**Share of C replaced by B as a control on the gap between filled and empty levels of K2CO3 (C2/c)**

The task was to find the share of C replaced by B that brought the gap between filled and empty levels of K2CO3 (C2/c) to 0.082 eV, within 0.006 eV. Calculations were done with LDA in CP2K. The geometries used here came from an earlier relaxation with r2SCAN. Only the settings 0, 8.33, 12.5 and 25 % were accessible to the calculations.

The first run, at 25 %, gave 0.000 eV. Because the first run, at an extreme setting, already gave a value that was too low, the search could only move in one direction. 12.5 % came next and gave 0.068 eV. A linear estimate from the last two runs put the target near 9.9 %, so we ran at 8.33 %, the closest setting available. It gave 0.084 eV. This was within the tolerance, and the search ended after three runs.